This section looks for a band gap of 3.44 eV, to within 0.10 eV, among 9 crystals of space group Immm that contain oxygen. The band gap of each candidate is computed separately with PBE in CP2K 2026.2. For each candidate, the formation energy from earlier calculations is given in the table.

<table>
<tr><th>candidate</th><th>formation energy (eV/atom)</th></tr>
<tr><td>Cd2CuO3</td><td>-0.7848</td></tr>
<tr><td>Ca2CuO3</td><td>-2.1721</td></tr>
<tr><td>RbO</td><td>-0.9544</td></tr>
<tr><td>ZrTi2O6</td><td>-2.9257</td></tr>
<tr><td>HfSi2SnO8</td><td>-2.3604</td></tr>
<tr><td>ZrTiGe2O8</td><td>-2.3309</td></tr>
<tr><td>Zr2HfTiO8</td><td>-3.3198</td></tr>
<tr><td>ZrHf2Si4SnO16</td><td>-2.6071</td></tr>
<tr><td>ZrHf2O6</td><td>-3.4841</td></tr>
</table>

Since earlier results for crystals of space group Immm that contain oxygen mostly pair a higher formation energy with a smaller band gap, the candidates are chosen accordingly.

The first candidate is HfSi2SnO8, with a band gap of 2.17 eV. Being below the target, this calls for a lower formation energy. Zr2HfTiO8, at -3.3198 eV/atom, gives 2.45 eV. This lies below the target. With its lower formation energy of -3.4841 eV/atom, ZrHf2O6 is calculated next and gives 3.55 eV. The search produced no match. Its rule and the results obtained narrow the required formation energy to between -3.4841 eV/atom and -3.3198 eV/atom, and no candidate still untested lies in that range. Of the crystals computed, ZrHf2O6 gave the closest value, 3.55 eV.